Selection of crystals that contain cadmium by mean nearest-neighbour distance

The question was which of 8 crystals that contain cadmium had a mean nearest-neighbour distance of 1.8671 Å, within 0.0200 Å. It was answered by MACE-MPA-0+D3(BJ) calculations in MACE 0.3.16, one candidate after another. The following table lists the mean atomic mass of each candidate, which was known before any calculation.

<table>
<tr><th>candidate</th><th>structure</th><th>mean atomic mass (u)</th></tr>
<tr><td>MgCdO2</td><td>P-4m2</td><td>42.18</td></tr>
<tr><td>Zn5CdTe2S4</td><td>Cm</td><td>68.56</td></tr>
<tr><td>CdSiN2</td><td>R3m</td><td>42.13</td></tr>
<tr><td>CdHgSeS</td><td>R3m</td><td>106.01</td></tr>
<tr><td>CdHgSeS</td><td>P3m1</td><td>106.01</td></tr>
<tr><td>MgCd2HgTe4</td><td>Cm</td><td>120.01</td></tr>
<tr><td>Zn2In2CdO6</td><td>R3m</td><td>51.71</td></tr>
<tr><td>In2CdSeS3</td><td>P1</td><td>73.89</td></tr>
</table>

The choice of the next candidate was guided by earlier results for crystals that contain cadmium: in these, a higher mean atomic mass was mostly found together with a larger mean nearest-neighbour distance.

The search started from CdHgSeS (R3m), which gave 2.5920 Å. This was too high, so a crystal with a lower mean atomic mass came next: CdSiN2, with a mean atomic mass of 42.13 u. It gave 1.8543 Å. This was the crystal that had been looked for, and the search ended after two runs.